This search targets a mean nearest-neighbour distance of 1.9221 Å, within 0.0020 Å, for MoB2 (P6/mmm). The variable is the pressure, and LDA calculations in CP2K 2026.2 supply each value. Runs are available at 0, 5, 10, 15 and 20 GPa and at no other settings.

At 0 GPa, the first calculation yields 1.9461 Å. The search now has a value that is too high. Because pressure usually brings the atoms closer together, it turns to 5 GPa, and this run produces 1.9371 Å.

Drawing a straight line through the two latest results puts the target near 13.3 GPa. At 15 GPa, the closest setting on offer, the result is 1.9208 Å. With this result inside the tolerance, the search concludes.